**A survey of films that contain oxygen in pursuit of a target ionisation energy**

Here, 12 films that contain oxygen are candidates for an ionisation energy of 2.59 eV, with a tolerance of 0.10 eV. Their ionisation energies are calculated singly with LDA, run in VASP 6.6.1, until one fits. Previous calculations have established the band gap of all the candidates, which are summarised in the table below.

| candidate | crystal structure | film | band gap (eV) |
|---|---|---|---|
| CO2(100) | P4_12_12 | 6.0 Å | 4.6 |
| Al3InO6(0001) | – | 9 Å, In at the surface | 1.9 |
| LuScO3(11-20) | P3m1 | 5.1 Å | 2.6 |
| MgSnO3(0001) | R-3 | 4.6 Å | 3.2 |
| ScTaO4(001) | P2/c | 7.6 Å | 2.9 |
| SrO(110) | rock salt | 3.6 Å | 1.9 |
| CsKO(110) | half-Heusler | 11.7 Å | 1.1 |
| LiNbO3(0001) | R-3 | 18.5 Å | 4.0 |
| AlGaO3(001) | C2/m | 22.0 Å | 1.7 |
| Si2N2O(010) | Cmc2_1 | 5.5 Å | 2.6 |
| Al2GaInO6(10-10) | P-3m1 | 10.9 Å | 1.7 |
| BaBiClO2(100) | Cmcm | 8.7 Å | 1.6 |

Previous results for films that contain oxygen reveal that the band gap and the ionisation energy tend to rise together, those with a larger band gap mostly having a higher ionisation energy. This helps to narrow the search.

The first calculation, for AlGaO3(001), yields 7.11 eV. The result exceeds the target, and the search turns to a smaller band gap. The choice is CsKO(110), at 1.1 eV, which yields 2.53 eV. With this value close to 2.59 eV, the search has found its crystal after two runs.